# Locating the thickness of a film with (11-20) faces that gives AlP (wurtzite) a chosen ionisation energy

This brief seeks the thickness of a film with (11-20) faces that brings the ionisation energy of AlP (wurtzite) to 5.77 eV within 0.01 eV, using PBE in ABINIT 10.8.3. Runs can be performed only at 3.9, 7.8, 11.7 and 15.5 Å.

The search starts at 15.5 Å, which gives 5.70 eV.

The search began at one end of the range, where the value came out too low. Moving to the only side left, 7.8 Å gives 5.87 eV.

With the target bracketed by 7.8 Å and 15.5 Å, the next run is at 11.7 Å, which gives 5.77 eV.

That meets the target of 5.77 eV within the tolerance, and the search stops after three runs.